The question is at which biaxial strain in the (0001) plane the mean nearest-neighbour distance of BiSbTeSe2 (R3m) reaches 2.914 Å, within 0.001 Å. We answer it with r2SCAN+D3(BJ) calculations in VASP. Any run has to use one of -1.5, -0.75, 0, +0.75 and +1.5 %. Settings in between are not available.

The first run, at 0 %, gives 2.900 Å. So far the result is too low. The physics helps here: stretching a crystal usually moves its atoms apart. Following that, we run +0.75 % and obtain 2.907 Å. A linear estimate through the last two runs points to about +1.50 %. We run the nearest setting, +1.5 %, and obtain 2.914 Å. The result matches 2.914 Å within the tolerance, which ends the search after three runs.

The following table puts the runs described above side by side, in the sequence they were made.

| strain (%) | mean nearest-neighbour distance (Å) |
|---|---|
| 0 | 2.900 |
| 0.75 | 2.907 |
| 1.5 | 2.914 |